### Ta3Nb5N8 (Imm2): control of the mean nearest-neighbour distance by variation of the strain along [001] under uniaxial stress

The aim is to identify the strain along [001] under uniaxial stress for which the mean nearest-neighbour distance of Ta3Nb5N8 (Imm2) equals 2.171 Å to within 0.001 Å. This is addressed by calculations with UPET at the PET-OMAD-S level. The settings accessible to the calculations are restricted to -2.4, -1.2, 0, +1.2 and +2.4 %.

Starting at +2.4 %, the calculation yields 2.189 Å. The last value was found to be too high. This points to the side of 0 %, because stretching a crystal usually moves its atoms apart, and a value of 2.186 Å was obtained with that setting.

Although the last step was in the correct direction, it was too small. A run at -1.2 %, further along, yields 2.179 Å. A straight line through the last two results reaches the target at about -2.6 %. The nearest available setting, -2.4 %, gives 2.171 Å. This result meets the target within the tolerance. The search was accordingly concluded, four runs having been made in all.

For reference, the full sequence of runs is provided in the table that follows.

| strain (%) | mean nearest-neighbour distance (Å) |
|---|---|
| 2.4 | 2.189 |
| 0 | 2.186 |
| -1.2 | 2.179 |
| -2.4 | 2.171 |